At which strain along [11-20] under uniaxial stress does the uniaxial stress of NbMo3C2N2 (P3m1) come to 3.92 GPa, within a tolerance of 0.90 GPa? This is established through calculations with PBEsol using Quantum ESPRESSO 7.5. Only the settings -1.6, -0.8, +0.8 and +1.6 % are accessible to calculation.

A first calculation is carried out at −1.6 % and returns −8.71 GPa. The result so far is too low. The relation that more stretching needs more tensile stress determines the side on which the search continues, and the calculation at −0.8 % yields −4.31 GPa.

The last two runs, joined by a straight line, indicate the target at roughly +0.70 %. The closest setting that can be used is +0.8 %, where the result is 4.24 GPa. The result is therefore close enough to the target of 3.92 GPa, and the search ends after three runs.

The following table summarizes all runs in the order in which they were performed.

| strain (%) | uniaxial stress (GPa) |
|---|---|
| −1.6 | −8.71 |
| −0.8 | −4.31 |
| 0.8 | 4.24 |